## Finding the pressure that gives NbSiAs (P4/nmm) a target lattice parameter c

At which pressure does the lattice parameter c of NbSiAs (P4/nmm) come to 7.834 Å, within 0.004 Å? To answer this, r2SCAN calculations are run in the unnamed code at several settings. No run can be made at settings other than 0, 2, 4 and 6 GPa.

The search starts at 0 GPa, where the result is 7.920 Å. So far the value is too high. It is known that pressure usually shortens the lattice parameters, and this points to 4 GPa as the next setting. The run there returns 7.862 Å.

The last two results define a straight line that reaches the target at about 5.9 GPa. Since the closest setting available is 6 GPa, the next run uses it and gives 7.835 Å. This result is within the tolerance, so the search ends here.